Lithium-doped crystals screened by substitution energy

The task is to find, among 12 lithium-doped crystals, one with a substitution energy of 1.631 eV, within 0.080 eV. Candidates are calculated one after another with PET-OMat-S in UPET. The following table collects the change in volume per atom of the candidates, as obtained in earlier calculations.

```
candidate,crystal structure,defect,change in volume (%)
ZnAlGaO4,Imma,"Li-doped, cell of 28 atoms",-0.2
SrMgF4,Cmc2_1,"Li-doped, cell of 24 atoms",0.4
NaCu2,cubic Laves,"Li-doped, cell of 24 atoms",1.6
HgCdTe2,P-4m2,"Li-doped, cell of 32 atoms",-1.2
Pd2Si,P-62m,"Li-doped, cell of 27 atoms",-0.6
NaNbS2,P6_3/mmc,"Li-doped, cell of 32 atoms",-1.2
Pd6Si2Ge,P-62m,"Li-doped, cell of 27 atoms",0.1
ZnBeO2,P3m1,"Li-doped, cell of 36 atoms",2.4
NaLaTi2O6,I-42m,"Li-doped, cell of 40 atoms",-0.5
Pd2Pt3,C2/m,"Li-doped, cell of 30 atoms",-0.7
NaF,rock salt,"Li-doped, cell of 32 atoms",-2.0
Mg2ZnCu3,R-3m,"Li-doped, cell of 24 atoms",-0.2
```

The choice is guided by earlier results for lithium-doped crystals, in which a larger change in volume per atom mostly goes with a higher substitution energy.

We start with Li-doped NaNbS2, which gives -0.174 eV. The result lies below the target, so we pick Li-doped Pd6Si2Ge, whose change in volume per atom of 0.1 % is larger. Its result is -0.123 eV. Because the last result is too low, the next choice is Li-doped NaCu2, a crystal with a larger change in volume per atom (1.6 %). It gives -0.045 eV. The value is too low. Li-doped ZnBeO2, whose change in volume per atom is larger at 2.4 %, comes next and gives 1.635 eV. This crystal therefore meets the target of 1.631 eV, and the search is complete.